**Searching crystals of two elements for a crystal with a wanted density**

Which of 11 crystals of two elements has a density of 6.54 g/cm³, within 0.40 g/cm³? We calculate the density one candidate at a time with PBE in VASP. For all candidates, the mean atomic mass is known in advance:

| candidate | structure | mean atomic mass (u) |
|---|---|---|
| CaLi | CsCl type | 24 |
| Ti4C | P4/mmm | 41 |
| VCd2 | fluorite | 92 |
| RbPd | P2_1/m | 96 |
| Mg4S | I4/mcm | 26 |
| In4Ru | I4/m | 112 |
| TiPt3 | ReO3 type | 158 |
| Be3S5 | I-4m2 | 23 |
| AgIr2 | P6/mmm | 164 |
| AlTl3 | P6_3/mmc | 160 |
| La2Ta | P-6m2 | 153 |

In earlier results for crystals of two elements, candidates with a higher mean atomic mass were mostly those with a higher density. This informs which one we try next.

Starting with In4Ru, we obtain a density of 8.80 g/cm³. The result is above the target. Next is VCd2, with a lower mean atomic mass of 92 u, giving 6.28 g/cm³. This crystal fits the search, and no further candidates need to be checked.